Search for a target formation energy among crystals that contain hafnium

Among 9 crystals that contain hafnium, one with a formation energy of -0.91 eV/atom within 0.09 eV/atom is sought. Each candidate is calculated separately using SevenNet-0 in SevenNet 0.13.0. Earlier calculations provide the mean nearest-neighbour distance for all candidates, as listed below.

| candidate | structure | mean nearest-neighbour distance (Å) |
|---|---|---|
| Na8HfO6 | R-3 | 2.25 |
| HfTiO4 | P2_1 | 2.00 |
| HfSiSn2O8 | Immm | 1.92 |
| Hf3Fe3GePb2 | P-6 | 2.61 |
| HfTaCrN3 | Imm2 | 2.12 |
| ZrHf2CN2 | Imm2 | 2.28 |
| Hf3GeO8 | Cmmm | 2.16 |
| ZrHf2NbO8 | R3m | 2.18 |
| ZrHf2C3 | P-3m1 | 2.33 |

Earlier results for crystals that contain hafnium show that those with a larger mean nearest-neighbour distance mostly have a higher formation energy. This was used to guide the choice.

The first candidate is Hf3GeO8, with a formation energy of -2.87 eV/atom. The value is below the target, and Hf3Fe3GePb2, with a larger mean nearest-neighbour distance of 2.61 Å, is tried next. It gives -0.08 eV/atom. Too high a value calls for a smaller mean nearest-neighbour distance. The next candidate, ZrHf2C3 with 2.33 Å, gives -0.96 eV/atom. This crystal is therefore the one that was looked for.